Finding a target surface energy among films that contain tin

The aim was to find, among 12 films that contain tin, one whose surface energy is 1.50 J/m² to within 0.04 J/m². I used r2SCAN in VASP 6.6.1 and calculated one candidate at a time.

For each candidate, the mean nearest-neighbour distance is already known from earlier calculations. I collect these values in the following table.

```
candidate	crystal structure	film	mean nearest-neighbour distance (Å)
SnAs(110)	rock salt	4.0 Å	2.701
GeSnTe2(010)	Cm	12.9 Å	2.827
CdSnPbTe3(11-20)	P3m1	8.8 Å	2.922
Si2GeSnC2(010)	Cm	3.4 Å	1.922
AuSn4(001)	Ccce	9.8 Å	2.787
Sn3N4(10-10)	P6_3/m	7.6 Å	2.009
LiCdPtSn(110)	F-43m	4.6 Å	2.768
SnTe(110)	rock salt	6.8 Å	3.097
ScSn3(0001)	P6_3/mmc	11.3 Å	3.118
CuAuSnBi(11-20)	P3m1	8.7 Å	2.666
Pd3Sn(111)	Cu3Au type	9.2 Å	2.794
HfSnS4(110)	Imma	5.2 Å	2.390
```

For films that contain tin, earlier results indicate that a larger mean nearest-neighbour distance mostly goes with a smaller value of surface energy, and I chose the candidates with this in mind.

My first calculation was for AuSn4(001). The result is 0.44 J/m². That is too low, so I turned next to a crystal with a smaller mean nearest-neighbour distance: Sn3N4(10-10), whose mean nearest-neighbour distance is 2.009 Å. It gives 1.48 J/m². This is the crystal sought, with a value that matches 1.50 J/m² within the tolerance.